To find the biaxial strain in the (110) plane that gives GeSn (zinc blende) a volume per atom of 27.7 Å³ within 0.1 Å³, I ran a series of PBEsol calculations with Quantum ESPRESSO 7.5. Only a fixed set of settings could be run, namely -2.25, -1.5, -0.75 and 0 %.

The first run, at −0.75 %, gave 28.2 Å³.

The last result was too high, and because stretching a crystal usually gives it more volume, the following run used −2.25 %. It returned 27.7 Å³.

The result meets the target of 27.7 Å³ within the tolerance, which ended the search after two runs.